For Al (fcc), the aim is a volume per atom of 14.989 Å³, within 0.060 Å³, and the quantity to be varied is the pressure. The calculations were carried out at the r2SCAN level in VASP 6.6.1. Calculations are, however, available only at 0, 3, 6 and 9 GPa, so the answer must be drawn from these settings alone.

Starting at 0 GPa, one obtains 15.870 Å³.

3 GPa is the setting taken next. The reasoning is straightforward: the value is at present too high, and pressure lowers the volume per atom. At 3 GPa the calculation gives 15.405 Å³.

On a linear estimate, the target should be met at approximately 5.7 GPa. The closest setting on offer is 6 GPa, and there the result is 15.000 Å³.

With the target met to within the tolerance, nothing further is required.